The biaxial strain in the (10-10) plane at which the volume per atom of Al3Ga2SbAs4 (R3m) reaches 25.4 Å³, within 0.1 Å³, is sought. It is determined by calculations with PET-OMat-S in UPET. Runs are limited to the following settings: 0, +1.2, +2.4 and +3.6 %.

At 0 %, a value of 24.9 Å³ is obtained. Because stretching a crystal usually gives it more volume, a value that is too low indicates on which side the search should continue. Accordingly, +1.2 % is tried next, and 25.4 Å³ is obtained. The target of 25.4 Å³ is thus reached within the tolerance, and the search ends here.